# A target mean nearest-neighbour distance among crystals that contain silver

To find which of 11 crystals that contain silver reaches a mean nearest-neighbour distance of 2.667 Å within 0.040 Å, calculations with PBEsol in VASP are made candidate by candidate. Listed below is the mean atomic mass of every candidate, which is known in advance.

```
candidate            mean atomic mass (u)
AgH2ClO (Cmcm)                       32.3
AgHgBrCl (P3m1)                     106.0
Al3AgAs2Se2 (P-4m2)                  62.1
Na3Ag2F5 (I4/mmm)                    38.0
YAgSO (Pmm2)                         61.2
Ni2AgTe4 (spinel)                   105.1
Li3AgPt2H4 (C2)                      52.3
Cs2AgPCl6 (Fm-3m)                    61.7
BaAgAs (P-6m2)                      106.7
InCuAgPt (Pmmm)                     120.3
K2AgRuF6 (Fm-3m)                     40.1
```

For crystals that contain silver, earlier results indicate that the mean nearest-neighbour distance is mostly larger where the mean atomic mass is higher. The search uses this as a guide.

1. To begin with, BaAgAs is calculated and yields 2.895 Å.
2. Since the result is too high, the next candidate has a lower mean atomic mass. This is AgHgBrCl, at 106.0 u, and it gives 2.637 Å.

Since this is within the tolerance of the target value, this crystal is the one that was looked for, found after two runs.